Exercise: at which pressure does the lattice parameter c of Cs3I2Br (C2/m) reach 10.328 Å, within 0.040 Å? Calculations with PBEsol in GPAW answer this. Runs are possible only at 0, 1.5, 3 and 6 GPa.

Run 1, at 0 GPa, gives 10.855 Å. With the value too high and given that pressure usually shortens the lattice parameters, the search moves to 3 GPa. Result: 10.329 Å. This lies within the tolerance, so the search ends after two runs.